Goal: find, among 9 crystals that contain nitrogen, a crystal with a band gap of 4.60 eV, within 0.20 eV. We run r2SCAN+D3(BJ) in GPAW 26.7.0 on one candidate at a time. Before any of this, the crystal structures were relaxed using PBEsol.

We already have the mean atomic mass for every candidate, listed below.

```
candidate	mean atomic mass (u)
AlSbPN (P3m1)	48.43
Al2Ga2AsN3 (Fmm2)	38.79
AlB3N4 (Amm2)	14.43
NaN3 (R-3m)	16.25
Ga4AsN3 (P-43m)	49.48
Al4AsN3 (P-43m)	28.11
Al3GaAs2N2 (P-4m2)	41.07
SiGeN2O (Cc)	28.95
LiZnN (half-Heusler)	28.78
```

For crystals that contain nitrogen, a higher mean atomic mass has mostly gone with a smaller band gap in earlier results, so that's a useful guide here. Our first calculation is for Ga4AsN3, and it gives 0.00 eV. Too low. Next is NaN3, whose mean atomic mass is lower at 16.25 u, and it gives 4.44 eV. This one meets the target of 4.60 eV within the tolerance, which makes it the crystal we were after.